# Search among films with (11-20) faces for a given ionisation energy

Which of 13 films with (11-20) faces has an ionisation energy of 6.4 eV, within 0.1 eV? The ionisation energy is calculated with PBEsol in the unnamed plane-wave code, one candidate at a time.

Values of band gap for the candidates are known from earlier calculations and are given in the following table.

```
candidate           crystal structure                    film  band gap (eV)
HgZnTe2(11-20)                    R3m                   8.9 Å          1.100
MgGeN2(11-20)                    P3m1                   9.6 Å          0.836
GaInBiAs(11-20)                   R3m                   8.8 Å          0.559
Al2GaIn2As5(11-20)                R3m                   6.2 Å          0.317
BaNiF6(11-20)                       –  11 Å, F at the surface          1.072
SrCdSnH2(11-20)                  P3m1                   9.5 Å          0.510
Mg4Se3S(11-20)                  P-6m2                   6.7 Å          2.338
Zn4HgTe2Se3(11-20)                R3m                   4.2 Å          2.115
ScInS2(11-20)                P6_3/mmc                   9.2 Å          0.898
Ga2In3As2P3(11-20)                R3m                   8.2 Å          1.135
Mg3P2(11-20)                    P-3m1                  10.3 Å          0.818
Al2O3(11-20)                      R3m                   6.0 Å          4.039
Zn2BeTeSe2(11-20)                P3m1                   9.9 Å          1.946
```

For films with (11-20) faces, a larger band gap has mostly been found together with a higher ionisation energy in earlier results. The next candidate was selected on this basis. Starting with SrCdSnH2(11-20), an ionisation energy of 4.3 eV is obtained. The value falls short of the target. A larger band gap is chosen, that of Mg4Se3S(11-20) (2.338 eV), giving 5.6 eV. This is too low, so a crystal with a larger band gap is taken next: Al2O3(11-20), with 4.039 eV. It gives 6.7 eV. Closest result so far: 6.7 eV, for Al2O3(11-20). By the guiding rule and the computed values, the wanted band gap should fall between 2.338 eV and 4.039 eV. No untried candidate is found there, so the search toward 6.4 eV is closed after three runs.